Search among films with (100) faces that contain nitrogen for a given band gap

Task: find, among 14 films with (100) faces that contain nitrogen, a crystal whose band gap is 1.8 eV (tolerance 0.2 eV). Method: r2SCAN, program: unnamed code, one candidate per run. For each candidate, the mean nearest-neighbour distance is already available from previous calculations:

```
candidate        crystal structure    film  mean nearest-neighbour distance (Å)
Sc3GaIn2N6(100)               C2/m   9.7 Å                                 2.09
CsCSN(100)                    Pnma   8.2 Å                                 1.79
TaZn2N3(100)                Cmc2_1   4.9 Å                                 1.92
TiMoN(100)                    Imma   4.1 Å                                 2.02
HfTi5N6(100)                  C2/m  12.9 Å                                 2.09
YSc2In2N5(100)                C2/m   4.7 Å                                 2.12
Zr2N(100)                   rutile   5.4 Å                                 2.20
Ga5AsP3N(100)                 Imm2   7.5 Å                                 2.22
Sc4InN5(100)                  C2/m   4.6 Å                                 2.00
Lu2Si3N4O3(100)            P-42_1m  11.4 Å                                 1.74
Mg2SbN3(100)                Cmc2_1   5.1 Å                                 1.99
SiGeN2O(100)                  P2_1   4.8 Å                                 1.65
TaNbN(100)                  P4/nmm   7.9 Å                                 2.13
LiSiNO(100)                 Pca2_1  10.5 Å                                 1.69
```

The choice is guided by earlier results for films with (100) faces that contain nitrogen: in these, a larger mean nearest-neighbour distance mostly comes with a smaller band gap. First candidate: Ga5AsP3N(100), with 0.8 eV. Too low. Next is a crystal with a smaller mean nearest-neighbour distance, namely YSc2In2N5(100) (2.12 Å), which gives 0.0 eV. Against expectation, YSc2In2N5(100) moved the result away from the target. The mean nearest-neighbour distance alone does not determine the outcome. The search goes on. Since the value is below the target, we move to a smaller mean nearest-neighbour distance and take TaZn2N3(100), whose mean nearest-neighbour distance is 1.92 Å. The result is 2.3 eV. From the last two results, a straight line places the target near a mean nearest-neighbour distance of 1.96 Å. Nearest among those left: Mg2SbN3(100) (1.99 Å). Result: 1.7 eV. The result is within the tolerance, so this is the crystal that was looked for.